Which pressure gives Ge6Te2Se3S (C2/m) a lattice parameter a of 17.1980 Å? The tolerance is 0.0200 Å. Runs with r2SCAN in GPAW settle this. Runs are available only at the following settings: 0, 1.5, 3 and 4.5 GPa.

The first run, at 0 GPa, gives 17.6135 Å. The value so far is too high. It is known that pressure usually shortens the lattice parameters. The next setting is chosen on the side this points to. That setting is 3 GPa. It gives 17.3021 Å.

The last two runs define a straight line. It meets the target at about 4.0 GPa. At 4.5 GPa, the nearest setting, the value is 17.1858 Å. This lies within the tolerance, and the search ends.